Sought is the biaxial strain in the (0001) plane at which ZrSiC2 (P3m1) has a strain normal to the plane of −0.84 % (within 0.08 %). Calculations with PET-OMat-S in UPET are used for this. No settings other than -1.6, -0.8, +0.8 and +1.6 % are accessible for the runs.

The search is started at +0.8 %, where −0.40 % results.

It is known that a crystal that is stretched in a plane usually gets thinner across it. With the current value too high, the search was therefore moved to +1.6 %, which gave −0.82 %. This result is accepted, as it falls within the tolerance of the target. The search required two runs.